Task: among 11 crystals that contain hafnium, find one with a density of 7.62 g/cm³ to within 0.10 g/cm³. Candidates are calculated one after another with PBE in VASP. For guidance, the mean atomic mass of each candidate, already known:

| candidate | mean atomic mass (u) |
|---|---|
| ZrHfSi4N6 (P3m1) | 38.84 |
| Hf2InS3 (P-3m1) | 94.66 |
| LiYHf2O6 (P4/mmm) | 54.88 |
| ZrHfCo4Si4 (C2/m) | 61.78 |
| HfMn4Al8 (I4/mmm) | 47.24 |
| HfTiPb2O6 (Pmm2) | 73.68 |
| BaHfBiAs (R3m) | 149.93 |
| HfZnSb2 (R3m) | 121.85 |
| HfPd2PtGe2 (P2/m) | 121.95 |
| ZrHfPb2O6 (P4mm) | 78.01 |
| HfSi2SnO8 (Cmm2) | 40.11 |

Earlier work on crystals that contain hafnium suggests a rule of thumb: where the mean atomic mass is higher, the density is mostly higher too. We follow it here. The first run is HfMn4Al8, giving 5.56 g/cm³. Too low, so we chose ZrHfPb2O6, with a higher mean atomic mass of 78.01 u. It gives 8.79 g/cm³. A straight line through the last two results puts the target at a mean atomic mass of about 66.86 u. Of those left, ZrHfCo4Si4 (61.78 u) is closest, and it gives 7.63 g/cm³. So this crystal is the one the search was after. Done after three runs.